Locating a target effective hole mass among crystals of space group Cm

Among 10 crystals of space group Cm, the one with an effective hole mass of 1.1 mₑ, within 0.1 mₑ, was sought. The effective hole mass was calculated for one candidate at a time at the PBE level with CP2K 2026.2.

Values of the minimum direct gap are available from earlier calculations for all candidates and are collected in the following table.

\begin{tabular}{lr}
\hline
candidate & minimum direct gap (eV) \\
\hline
Ga2B3P2N3 & 1.88 \\
Ba3Ti2SnO9 & 2.60 \\
HfGeSn2N4 & 1.73 \\
NaLuC4 & 3.15 \\
ZnCdSeS & 0.96 \\
AlGa2InSe6 & 0.46 \\
B4PN3 & 2.15 \\
AlGa2As3 & 0.44 \\
Si4Ge5Sn & 0.50 \\
Al2GaSbAs2 & 0.67 \\
\hline
\end{tabular}

For crystals of space group Cm, earlier results indicate that the effective hole mass is mostly larger when the minimum direct gap is larger. This relation was applied in selecting the candidates.

A value of 0.3 mₑ was obtained for the first candidate, ZnCdSeS. Since the value fell short of the target, B4PN3, with a larger minimum direct gap of 2.15 eV, was calculated next, yielding 0.4 mₑ. The value being below the target, the next candidate was NaLuC4, which has a larger minimum direct gap (3.15 eV). It gave 2.5 mₑ. A straight line through the last two results put the target at a minimum direct gap of about 2.48 eV. Of the candidates left, Ba3Ti2SnO9 came nearest, at 2.60 eV, and gave 1.2 mₑ. With this value, the crystal sought was found, and no further candidates were examined.